Share of Ta replaced by Mo required for a target density in TaC (rock salt)

The share of Ta replaced by Mo that brings the density of TaC (rock salt) to 10.26 g/cm³ ± 0.30 g/cm³ is sought, using LDA in VASP 6.6.1. Only the following settings are available for runs: 0, 25, 50, 75 and 100 %.

The search begins at 100 %, with a result of 8.92 g/cm³. The opening run at the end of the available range fell short of the target. With one side excluded, 75 % is tried next. It gives 10.47 g/cm³.

With this result inside the tolerance, the search ends. It took two runs. By interpolation, the setting for exactly 10.26 g/cm³ is about 78.4 %.